A target formation energy among crystals that contain gallium

Which crystal, of 14 crystals that contain gallium, reaches a formation energy of -0.575 eV/atom, within 0.040 eV/atom? Candidates are calculated singly with PET-OMat-S+D3(BJ) in UPET 0.3.1.

The table lists the known mean atomic mass for each candidate.

| candidate | mean atomic mass (u) |
|---|---|
| GaAsP2 (Cm) | 51.6 |
| Ga2In3As5 (R3m) | 85.9 |
| AlGaInSb2As (Pm) | 88.3 |
| Li3AlGa2S6 (C2) | 31.6 |
| AlGa3In2N6 (P31m) | 45.8 |
| Ga3InN4 (P-43m) | 47.5 |
| Ga2In2Sb2AsP (Pm) | 89.8 |
| ScGaN2 (C2) | 35.7 |
| AlGaRu (Fdd2) | 65.9 |
| Al2GaP2N (I-4m2) | 33.3 |
| Al3Ga3Sb2As4 (Cm) | 69.4 |
| Sc6Ga2InN9 (P-31m) | 36.1 |
| Ga3InN4 (P-4m2) | 47.5 |
| Al3GaCd2Se8 (C2) | 71.9 |

Among crystals that contain gallium, a higher mean atomic mass has mostly gone with a higher formation energy in earlier results. The choice follows this trend.

AlGaInSb2As comes first. Its formation energy is -0.095 eV/atom.

Since the value is too high, AlGaRu is tried next for its lower mean atomic mass of 65.9 u. It gives -0.560 eV/atom.

This crystal meets the target of -0.575 eV/atom, and the search ends after two runs.